# A crystal with the wanted maximum zone-centre phonon frequency without LO shift among crystals of space group R3m

The task is to find, among 11 crystals of space group R3m, one whose maximum zone-centre phonon frequency without LO shift is 604 cm⁻¹, within 20 cm⁻¹. I calculate candidates one by one with SevenNet-0 in SevenNet 0.13.0. The table below lists the bulk modulus of each candidate from earlier calculations.

| candidate | bulk modulus (GPa) |
|---|---|
| HfTiC2 | 167 |
| Ti4CrFe2Cu | 156 |
| AlInBiSb | 36 |
| Sc4InN5 | 141 |
| TiNb3CN3 | 284 |
| GeSn2N4 | 160 |
| Zn4CdO5 | 120 |
| KVS2 | 51 |
| LiMg5O3F5 | 78 |
| ZnNiTe2 | 42 |
| MgPbSeS | 59 |

For crystals of space group R3m, earlier results show the bulk modulus and the maximum zone-centre phonon frequency without LO shift mostly rising together. I use this to pick the next candidate. For AlInBiSb, the first candidate, the maximum zone-centre phonon frequency without LO shift comes out at 254 cm⁻¹. The result falls short, so a crystal with a higher bulk modulus comes next. For HfTiC2 (167 GPa) I get 610 cm⁻¹. This lies within the tolerance, so the search ends with this crystal after two runs.